At which pressure does the lattice parameter c of NbO2 (rutile) reach 2.907 Å, within 0.003 Å? We answer this with PET-OMat-S calculations in UPET 0.3.1. Runs are possible only at 0, 3, 6, 9 and 12 GPa.

The search begins at 0 GPa, which gives 2.951 Å. So far the value is too high. We know that pressure usually shortens the lattice parameters. The search therefore moves to 6 GPa and obtains 2.922 Å. From a straight line through the last two points, the target lies at about 9.1 GPa. The run at 9 GPa gives 2.908 Å. This lies within the tolerance. The search stops here, after three runs.